## A crystal with a chosen density among crystals of two elements

Among 17 crystals of two elements, we search for a density of 5.898 g/cm³, with a tolerance of 0.400 g/cm³. The density is calculated for one candidate after another, with MACE-MPA-0 in MACE.

We already know the mean atomic mass for all candidates. The table shows these values.

| candidate | structure | mean atomic mass (u) |
|---|---|---|
| LaBi3 | Cu3Au type | 191 |
| VRh3 | Cu3Au type | 90 |
| Sr3Sb4 | Fdd2 | 107 |
| Ni3Cu | Cmmm | 60 |
| CrSn2 | P6_422 | 96 |
| MgO | zinc blende | 20 |
| CuRu5 | P-6m2 | 95 |
| WMo4 | Fmmm | 114 |
| SiC | P6_3mc | 20 |
| PdSi | P2_13 | 67 |
| EuO | R3m | 84 |
| MgAu2 | I4/mmm | 139 |
| Si2Ge | C2/m | 43 |
| TeO3 | R-3c | 44 |
| RhIr | P-3m1 | 148 |
| HoB2 | P6/mmm | 62 |
| In5Sn | C2 | 115 |

The choice was guided by earlier results for crystals of two elements. In that group, those with a higher mean atomic mass mostly have a higher density.

1. We start with HoB2. The result is 8.833 g/cm³.
2. The result is above the target. The next candidate should have a lower mean atomic mass. We choose MgO, at 20 u. It gives 2.744 g/cm³.
3. A straight line through the last two results puts the target at a mean atomic mass of about 42 u. Of the crystals left, Si2Ge comes closest, at 43 u. It gives 3.348 g/cm³.
4. Since the result is too low, we look for a higher mean atomic mass. Ni3Cu has 60 u. Its result is 8.889 g/cm³.
5. A linear estimate from the last two results gives a mean atomic mass of about 51 u. TeO3 is the closest of the remaining candidates, with 44 u. It gives 5.996 g/cm³.

This result is within the tolerance, so the search is over. This is the crystal we wanted.